## The biaxial strain in the (001) plane at which TiBrN (Pmmn) reaches a chosen density

The target is a density of 4.38 g/cm³ for TiBrN (Pmmn), with a tolerance of 0.01 g/cm³, and the setting to be varied is the biaxial strain in the (001) plane. The calculations are done with PBE+D3(BJ) in VASP 6.6.1. It should be kept in mind that the runs are restricted to the settings -1.5, -0.75, 0, +0.75 and +1.5 %.

The search begins at 0 %, where the result is 4.34 g/cm³.

Stretching a crystal usually lowers its density, as is known from physics. With the current value too low, this fixes the side on which the next setting lies, and −0.75 % was therefore run. Its result was 4.38 g/cm³.

This result lies close enough to the target, so no further runs are needed.